**Biaxial strain in the (0001) plane needed for a given band gap in Li2NbBiO6 (R3)**

This search looks for the biaxial strain in the (0001) plane at which the band gap of Li2NbBiO6 (R3) comes to 1.498 eV, to within 0.010 eV. PBEsol calculations, run in Quantum ESPRESSO. Only 0, +1.5, +3 and +4.5 % are open for calculation.

First run at 0 % gives 1.552 eV.

Too high on the first run, which already used an extreme setting. The search can only continue on the opposite side. +3 % gives 1.415 eV.

Drawing a line through the last two results gives about +1.2 %. At +1.5 % the result is 1.504 eV.

This is within tolerance of the target, so the search ends.